### Finding the pressure at which BN (R3m) reaches a target density

We sought the pressure at which the density of BN (R3m) reaches 2.40 g/cm³, within 0.01 g/cm³, using LDA calculations in GPAW 26.7.0. Only the settings 0, 1.5, 3 and 4.5 GPa are accessible in the present set of runs.

We started at 3 GPa, which gives 2.57 g/cm³.
At this stage the result was too high. It is known that pressure raises the density, so 1.5 GPa was chosen next, giving 2.49 g/cm³.
The linear estimate from the last two runs is about −0.2 GPa. Choosing the nearest setting, 0 GPa, gives 2.40 g/cm³.
Since this result is within the tolerance, no further runs were needed. In total, the search took three runs.